The task is to find the pressure at which AlN (wurtzite) has a band gap of 4.97 eV. A result within 0.02 eV counts. We use r2SCAN in the unnamed code. The available settings are -2, -1, 0, 0.9, 2.1, 4.5, 9, 15, 22.5 and 30 GPa. No values in between can be computed here.

The first run is at 9 GPa. It gives 5.22 eV. The value is above the target. With a single point we cannot yet see the direction. We try 0.9 GPa. The result is 4.91 eV. A linear estimate gives about 2.47 GPa. We pick 2.1 GPa, the closest available setting. The run gives 4.96 eV. This is close enough to the target of 4.97 eV. We stop here.